## Selecting from crystals that contain potassium a crystal of given Debye temperature

Among 13 crystals that contain potassium, we seek one whose Debye temperature is 468.7 K within 20.0 K, calculating candidates one by one with MACE-MPA-0 in MACE 0.3.16.

The table below gives the mean atomic mass of each candidate, which is known in advance.

```
candidate,structure,mean atomic mass (u)
K2NbBiO6,R3,48
KLaTiRuO6,P4/mmm,42
Rb2KTa3O9,P3m1,60
KRu2S6,Fd-3m,48
K2TaVO6,Fm-3m,41
K3Sr,Cu3Au type,51
KLaZrO4,P4/nmm,48
KNaH2,P4/mmm,16
KScNb2O6,Amm2,37
KLaZr2O6,Pmm2,46
KNbSO2,P4mm,39
KCuO,P4/mmm,40
KTl2Bi3S6,C2/m,106
```

The choice is guided by earlier results for crystals that contain potassium, in which the Debye temperature is mostly lower where the mean atomic mass is higher.

1. For K2TaVO6, the first crystal calculated, the Debye temperature is 634.6 K.
2. To lower the result, a candidate with a higher mean atomic mass is needed, and Rb2KTa3O9 (60 u) is calculated next, giving 334.3 K.
3. Of the candidates not yet calculated, K3Sr, with a mean atomic mass of 51 u, lies nearest to the linear estimate of 51 u. It gives 97.1 K.
4. That K3Sr moves the result away from the target indicates that the mean atomic mass is only a partial guide. The search is continued. Being too low, the result points towards a lower mean atomic mass. The choice falls on KLaTiRuO6 (42 u), which gives 518.5 K.
5. As the result exceeds the target, the next candidate should have a higher mean atomic mass. KRu2S6, with 48 u, yields 133.6 K.
6. The next candidate, KLaZr2O6, has a lower mean atomic mass, namely 46 u, since the last result was too low. Its value is 470.6 K.

This is the crystal that was looked for, and no further candidates need be examined.